A search for a given minimum optical phonon frequency among crystals of space group R3m that contain phosphorus

The goal is a minimum optical phonon frequency of 74.95 cm⁻¹, within 4.00 cm⁻¹. There are 9 crystals of space group R3m that contain phosphorus to choose from, and each is calculated with r2SCAN in VASP only when needed.

For each candidate, the volume per atom was obtained in earlier calculations. The values are collected here.

```
candidate  volume per atom (Å³)
Ga2AsP                     21.5
InSiP                      23.7
TlSiP                      24.6
InBSbP                     21.9
AlBP2                      16.0
GaSiP                      20.2
InCdPS                     25.6
B2PN                        8.8
AlSiP                      20.5
```

The choice is guided by earlier results for crystals of space group R3m that contain phosphorus, where a lower minimum optical phonon frequency is mostly found together with a larger volume per atom. The first candidate is InBSbP, with a minimum optical phonon frequency of 68.66 cm⁻¹. With the value below the target, Ga2AsP is chosen for its smaller volume per atom of 21.5 Å³. It yields 75.86 cm⁻¹. That is within the tolerance, so this crystal is the answer, found after two runs.